# Tuning the strain normal to the plane of Al2O3 (R-3c) by biaxial strain in the (0001) plane

The goal is a strain normal to the plane of 0.550 % for Al2O3 (R-3c), within 0.100 %. We vary the biaxial strain in the (0001) plane and calculate with rigid-ion Morse in LAMMPS. Calculations are available only at -2, -1, +1 and +2 %.

Run one uses -2 % and gives 1.206 %.

Because a crystal that is stretched in a plane usually gets thinner across it, a result that is too high points to -1 %. That setting gives 0.602 %.

The result lies within the tolerance. The search ends after two runs.